**Finding the biaxial strain in the (0001) plane that gives Ga3InTeSe3 (P3m1) a chosen volume per atom**

We want to find the biaxial strain in the (0001) plane at which the volume per atom of Ga3InTeSe3 (P3m1) comes to 27.06 Å³, to within 0.06 Å³, and use r2SCAN+rVV10 calculations in the unnamed plane-wave code for this purpose. Runs exist for -1.5, -0.75, 0, +0.75 and +1.5 % and for no other settings, so the question has to be answered on this grid.

At 0 %, the starting point, the result is 27.21 Å³.

As stretching a crystal usually gives it more volume, and the present value is too high, the search moves towards −1.5 %. With this setting we obtain 26.63 Å³.

Since the results at −1.5 % and 0 % bracket the target, we choose −0.75 %, which lies between them, and obtain 26.92 Å³.

The search therefore ends without a setting that reaches the target within the tolerance. The results for −0.75 % and 0 %, which sit next to each other in the range, bracket the target of 27.06 Å³, but both lie outside the tolerance. The best we can report is −0.75 %, with 26.92 Å³, and a linear interpolation places the target at roughly −0.39 %.

Each run mentioned above appears in the table that follows, in the sequence in which it was carried out.

```
strain (%)  volume per atom (Å³)
0                          27.21
−1.5                       26.63
−0.75                      26.92
```